### Matching a required band gap within crystals of space group R32

This section searches 13 crystals of space group R32 for a band gap of 3.02 eV, with a tolerance of 0.20 eV. Each candidate is calculated in turn with LDA using SIESTA 5.4.2. The crystal structures used in these calculations had previously been relaxed with r2SCAN. The mean atomic mass of each candidate is already known and is listed below.

| candidate | mean atomic mass (u) |
|---|---|
| Sc2ZrPbO6 | 48.43 |
| CaHfAl2O6 | 36.85 |
| SrHfAl2O6 | 41.61 |
| BaZrAl2O6 | 37.85 |
| BaAl2B2O7 | 27.08 |
| MgNbAl2O6 | 26.72 |
| BaHfFe2O6 | 52.35 |
| SrHfFe2O6 | 47.38 |
| In5Au6Bi | 163.74 |
| ZrIn2PbO6 | 62.41 |
| Au5Sn | 183.93 |
| CdSnO3 | 55.82 |
| MgZrAl2O6 | 26.55 |

Among crystals of space group R32, a higher mean atomic mass mostly goes with a smaller value of band gap, according to earlier results. The search makes use of this.

For SrHfFe2O6, the first candidate, the calculation gives 0.00 eV. To raise the value, the next candidate is MgZrAl2O6, with a lower mean atomic mass of 26.55 u. Its result is 3.74 eV. A straight line through the previous two results reaches the target at a mean atomic mass of about 30.56 u. Calculating BaAl2B2O7, the closest remaining candidate at 27.08 u, gives 4.61 eV. The result for BaAl2B2O7 moved away from the target, against the rule of thumb, so the mean atomic mass does not account for everything. The search continues. To bring the value down, the next candidate is BaZrAl2O6, with a higher mean atomic mass of 37.85 u. Its result is 3.01 eV. With this result the search for a crystal matching 3.02 eV is complete.